Adjusting the density of Cs2O (R-3m) by varying the pressure

Which pressure brings the density of Cs2O (R-3m) to 5.4 g/cm³, within 0.1 g/cm³, was established by successive PET-OMAD-S calculations with UPET 0.3.1. Only the settings 0, 1.5, 3 and 4.5 GPa can be examined, as the runs are restricted to these values.

At 0 GPa, the initial run yields 4.7 g/cm³. It is known that pressure raises the density. As the result so far was too low, the search continued with 1.5 GPa, yielding 5.4 g/cm³. This lies within the tolerance, and the search ended there.